Using PBE in VASP, we search for the biaxial strain in the (010) plane at which the density of HfAl2PbO6 (Imm2) equals 8.428 g/cm³, give or take 0.010 g/cm³. Calculations are available only at -3, -2, -1 and 0 %, so the answer has to be one of these settings.

The search opens with a run at 0 %, which gives 8.209 g/cm³.

-1 % is the next choice: the value is too low, and stretching a crystal usually lowers its density. It yields 8.289 g/cm³.

The linear estimate from the last two runs is about -2.7 %. The nearest setting we can use is -3 %, giving 8.428 g/cm³.

Since this is within the tolerance of the target value, the search is complete after three runs.